Finding a crystal with a chosen minimum direct gap among crystals of space group P-3m1

The question is which of 14 crystals of space group P-3m1 has a minimum direct gap of 1.57 eV, within 0.10 eV. The minimum direct gap is calculated for one candidate at a time with PBE in VASP.

The following table lists each candidate with its mean atomic mass.

| candidate | mean atomic mass (u) |
|---|---|
| ScIn3O6 | 48.54 |
| Ba3Zr2HfO9 | 61.13 |
| Sb2O3 | 58.30 |
| ScGa3O6 | 35.01 |
| NaAu3Se2 | 128.64 |
| K5LiF6 | 26.37 |
| HfSiO4 | 45.10 |
| Bi2O3 | 93.19 |
| Sr3CaNb2O9 | 42.18 |
| Sr3Zr2HfO9 | 51.19 |
| AlGa3Ag4O8 | 49.73 |
| CaNb2Pb3O9 | 66.10 |
| ScAl3O6 | 22.19 |
| BaSr2MgSi2O8 | 37.22 |

The choice of candidate follows a rule for crystals of space group P-3m1. In earlier results, a higher mean atomic mass mostly came with a smaller minimum direct gap.

The first candidate is ScAl3O6. Its minimum direct gap comes out as 4.12 eV. The value is too high. The search moves to a higher mean atomic mass. For CaNb2Pb3O9, with 66.10 u, the result is 2.75 eV. If the last two results are joined by a straight line, the target corresponds to a mean atomic mass of roughly 103.92 u. Among those not yet calculated, Bi2O3 (93.19 u) is nearest, and the result is 1.61 eV. This crystal meets the target of 1.57 eV. The search ends here.